### Tuning the lattice parameter c of CuAu (P4/mmm) by pressure

The question here is which pressure gives CuAu (P4/mmm) a lattice parameter c of 3.5985 Å, within 0.0050 Å, and we settled it with PBE calculations in CP2K 2026.2. The available runs are restricted to 0, 3, 6, 9 and 12 GPa, and intermediate settings were not computed.

The first run, at 0 GPa, gives 3.6379 Å. It is known that pressure usually shortens the lattice parameters. As the value so far is too high, the search turned to 6 GPa, where the result was 3.5825 Å. From a straight line through the two latest points, the target should lie at about 4.3 GPa. The closest setting, 3 GPa, gives 3.6088 Å. The neighbouring settings 3 GPa and 6 GPa bracket the target of 3.5985 Å, but both results fall outside the tolerance, and the search stops without a match. The nearest result is 3.6088 Å at 3 GPa. Joining the two results by a straight line gives about 4.2 GPa for the target.